## Setting the biaxial strain in its plane to reach a wanted electron affinity for PbBr2 (single layer)

We want the biaxial strain in its plane that brings the electron affinity of PbBr2 (single layer) to 4.36 eV, with a tolerance of 0.01 eV. To find it, we run calculations with PBEsol in VASP at several settings. Only the settings 0, +1.2, +2.4 and +4.8 % are open to us, so we work with these.

The first run, at 0 %, gives 4.25 eV. We began at one end of the range and got a value below the target. The search can only continue in one direction now. Trying +1.2 % gives 4.31 eV. A straight line through the last two runs reaches the target at about +2.2 %. The nearest available setting is +2.4 %, and it gives 4.36 eV. This meets the target of 4.36 eV within the tolerance, which took three runs in all.